To find a mean nearest-neighbour distance of 2.540 Å within 0.020 Å among 9 crystals that contain tin, the candidates are calculated one by one with PBE in the unnamed plane-wave code.

The following table gives the known mean atomic mass of every candidate.

```
candidate	mean atomic mass (u)
CuPtSn2 (P-3m1)	124.0
TiSnPb2Se6 (Pmm2)	105.5
ZrTiSn2O6 (Pmm2)	47.3
Sr3Sn2O7 (I4/mmm)	51.0
Ge3Sn (P2/m)	84.1
Sr4ZrSn3O12 (P4/m)	49.5
NbSn3S8 (R-3m)	58.8
Cu2AgSn (P4/mmm)	88.4
Fe3Mo3Sn2 (P-6m2)	86.6
```

The choice of candidates is guided by earlier results for crystals that contain tin, in which a higher mean atomic mass mostly coincides with a larger mean nearest-neighbour distance.

1. First, Cu2AgSn is calculated, giving a mean nearest-neighbour distance of 2.789 Å.
2. Too high a value calls for a lower mean atomic mass, so NbSn3S8 (58.8 u) follows. It gives 2.546 Å.

This crystal fulfils the condition, which concludes the search.